### Searching over the biaxial strain in its plane for a wanted minimum direct gap of InS (single layer)

Our goal is a minimum direct gap of 1.864 eV for InS (single layer), within 0.030 eV, and the setting we can change is the biaxial strain in its plane. We find it by running PBEsol calculations in FLEUR MaX-R8.1. The settings available to us are limited to -1.5, -0.75, 0, +0.75 and +1.5 %, so the search has to stay within these values.

We begin at 0 %. This first run gives 1.993 eV. So far the value is too high. To learn which way to move, we need a second point, and we take it at +1.5 %. The result is 1.729 eV. The last two runs define a straight line, and that line reaches the target near +0.73 %. The closest setting on offer is +0.75 %. It gives 1.860 eV. This is close enough to the target of 1.864 eV, so the search ends after three runs.